Goal: a bulk modulus of 55.1 GPa, within 6.0 GPa, among 9 crystals of space group Imm2 that contain phosphorus. Candidates are calculated singly with PET-OMAD-S in UPET.

Earlier calculations give the mean nearest-neighbour distance of each candidate:

| candidate | mean nearest-neighbour distance (Å) |
|---|---|
| GaIn4Sb4P | 2.66 |
| B5P3N2 | 1.71 |
| In2BAsP2 | 2.19 |
| TaNbP2 | 2.51 |
| In2B3P5 | 2.10 |
| AlGaInP3 | 2.40 |
| In3Sb2P | 2.64 |
| Al7GaAs6P2 | 2.42 |
| AlIn6BP6N2 | 2.16 |

Guide for the search: in earlier results for crystals of space group Imm2 that contain phosphorus, a larger mean nearest-neighbour distance mostly came with a lower bulk modulus.

First comes B5P3N2, whose bulk modulus is 211.6 GPa.

This is too high, so the next candidate has a larger mean nearest-neighbour distance: TaNbP2, at 2.51 Å. It gives 188.6 GPa.

The result is too high. With a larger mean nearest-neighbour distance of 2.66 Å, GaIn4Sb4P is next and gives 44.9 GPa.

Linear estimate for the mean nearest-neighbour distance: about 2.65 Å. The nearest remaining candidate, In3Sb2P at 2.64 Å, gives 47.1 GPa.

The search ends without a match. From the results so far and the rule that guided the search, the wanted crystal should have a mean nearest-neighbour distance between 2.51 Å and 2.64 Å. None of the untried candidates falls in that range. The closest result is that of In3Sb2P, with 47.1 GPa.